**Finding the pressure that gives MoSi2 (I4/mmm) a chosen density**

Our task is to find the pressure that brings the density of MoSi2 (I4/mmm) to 6.482 g/cm³, within 0.009 g/cm³. Each trial is a calculation with PET-OMAD-S, run in UPET. Only a fixed set of settings can be run: 0, 1.5, 3, 4.5 and 6 GPa.

At 0 GPa, the starting point, the value comes out as 6.344 g/cm³. Here the result is too low. Since pressure raises the density, we can tell where to look rather than guess. The next run uses 3 GPa, and it yields 6.437 g/cm³. The last two runs define a straight line. It meets the target at about 4.5 GPa, so we take the nearest setting, 4.5 GPa. The result is 6.482 g/cm³. This is within the tolerance of the target, so the search ends after three runs.